Looking through crystals that contain niobium for the right formation energy

We have 12 crystals that contain niobium and want one whose formation energy is -0.813 eV/atom, give or take 0.030 eV/atom. The formation energy is calculated with VASP 6.6.1 at the PBE+D3(BJ) level, one crystal at a time.

Earlier calculations provide the following values of the volume per atom for the candidates.

```
candidate     structure  volume per atom (Å³)
NbInP2Cl2          P2/m                 22.01
NbSbCl8            Cmmm                 26.87
NbAlP2Cl2          P2/m                 19.00
ScNbAs2Cl2        P-6m2                 19.87
NbW3Se4S4          P3m1                 18.87
NbWSeS3            C2/m                 18.67
TaNb2Se6           C2/m                 20.85
TiNbS4            P-3m1                 18.07
YNbSe4            P-6m2                 23.83
NbAuSe2O7          Cmcm                 14.20
NbMo3S8           P-6m2                 17.56
Nb2Bi2Te3Se5         Pm                 27.74
```

A helpful pattern from earlier results on crystals that contain niobium is that a larger volume per atom usually comes with a higher formation energy. We follow it when choosing.

We begin with ScNbAs2Cl2, which gives a formation energy of -0.649 eV/atom. Too high. Following the rule of thumb, we move to a smaller volume per atom and try TiNbS4 (18.07 Å³), which gives -1.278 eV/atom. Using a linear estimate from the last two results, the target should lie at a volume per atom of about 19.40 Å³. The nearest candidate left is NbAlP2Cl2, at 19.00 Å³, which gives -0.467 eV/atom. A linear estimate from the last two results suggests a volume per atom of about 18.60 Å³. Among those left, NbWSeS3 is nearest at 18.67 Å³. Its result is -0.954 eV/atom. Too low. Following the rule of thumb, we move to a larger volume per atom and try NbW3Se4S4 (18.87 Å³), which gives -0.793 eV/atom. That falls within the tolerance, so the search among the crystals is complete.